Aim of this experiment: find the share of Ag replaced by Na that brings the formation energy of LiAg3O2 (Ibam) to -0.8295 eV/atom (tolerance 0.0300 eV/atom). Method: PBE, as implemented in the unnamed code. The runs can only be carried out at the following settings: 0, 33.3, 66.7, 83.3 and 100 %.

The first run, at 83.3 %, gives -1.0872 eV/atom. This is too low, and one point alone does not tell us which way to move. The second run, at 100 %, gives -1.1248 eV/atom. Since the result moved away from the target, we switch sides and run at 66.7 %, which yields -1.0259 eV/atom. Drawing a straight line through the last two results, we expect the target near 1 %. The closest setting we can use is 0 %. It gives -0.5774 eV/atom. From a linear estimate through the two most recent runs, the target should lie at about 37 %. The next run is at 33.3 %, the nearest available setting, and gives -0.8467 eV/atom. With this, the target of -0.8295 eV/atom is met within the tolerance, and the search stops.